**Volume per atom of AlAgSe2 (I-42d) as a function of biaxial strain in the (110) plane**

For AlAgSe2 (I-42d), the biaxial strain in the (110) plane is sought at which the volume per atom equals 24.10 Å³ within 0.07 Å³. All runs use PBE+D3(BJ) in CP2K. Of all possible settings, only -3, -1.5, 0, +1.5 and +3 % are covered by calculations.

Starting at 0 % yields 24.45 Å³.

At this point the value is too high. From physics, stretching a crystal usually gives it more volume, so -3 % comes next, with a result of 23.75 Å³.

A straight line through the last two runs reaches the target at about -1.5 %. The nearest available setting is -1.5 %, which gives 24.10 Å³.

The search is complete after three runs, since the result lies within the tolerance.